Among 8 crystals that contain arsenic, the aim was an effective hole mass of 0.261 mₑ to within 0.010 mₑ. Each candidate was calculated in turn with WC in SIESTA. All structures had first been relaxed with r2SCAN.

Earlier calculations had given the minimum direct gap for every candidate, as listed below.

```
candidate,minimum direct gap (eV)
AlGaInAs3 (Imm2),0.498
Sr3As4 (Fdd2),0.848
Al2In4As5P (P3m1),0.333
B3As2P (Imm2),1.861
Al3Ga3AsP5 (P3m1),1.416
Ga5As3P2 (Imm2),1.003
B3SbAs2 (Imm2),1.460
Al2Ga3InAs6 (Cm),0.519
```

Earlier results for crystals that contain arsenic showed that those with a larger minimum direct gap mostly had a larger effective hole mass, and this guided the choice.

1. The first candidate was Ga5As3P2, with an effective hole mass of 0.146 mₑ.
2. Too low: the next choice was B3SbAs2, whose minimum direct gap was larger at 1.460 eV. The result was 0.230 mₑ.
3. The value fell short of the target, so we moved to a larger minimum direct gap and took B3As2P (1.861 eV), which gave 0.260 mₑ.

This was the crystal being looked for, and the search ended there.